Let's find which biaxial strain in the (001) plane brings the volume per atom of TiCoSb (half-Heusler) to 16.181 Å³, within 0.040 Å³. The calculations use PBEsol in Quantum ESPRESSO 7.5. The set of possible runs is limited to -1.2, 0, +1.2 and +2.4 %.

So first we try 0 %. That gives 16.435 Å³.

The value so far is too high. We know that stretching a crystal usually gives it more volume, so the next setting should lie on the side that corrects this. That points to -1.2 %, which gives 16.173 Å³. This is close enough to the target of 16.181 Å³, and we can stop.